# The minimum optical phonon frequency of Si3Sn (R3m) versus the strain along [0001] under uniaxial stress, and where it meets the target

At what strain along [0001] under uniaxial stress does Si3Sn (R3m) get a minimum optical phonon frequency of 56.7 cm⁻¹, within 0.9 cm⁻¹? Calculations with GFN1-xTB in tblite 0.8.0 answer that. Runs were only possible at -3, -1.5, 0, +1.5 and +3 %, so the answer is limited to those points.

I began at +3 % and got 64.3 cm⁻¹. With the first run at the end of the range already too high, the search could only move one way. Running +1.5 % gave 60.4 cm⁻¹. A straight line through the last two runs reaches the target at about +0.1 %. The nearest available setting is 0 %, which gives 57.1 cm⁻¹. That matches 56.7 cm⁻¹ within tolerance, so the search is done.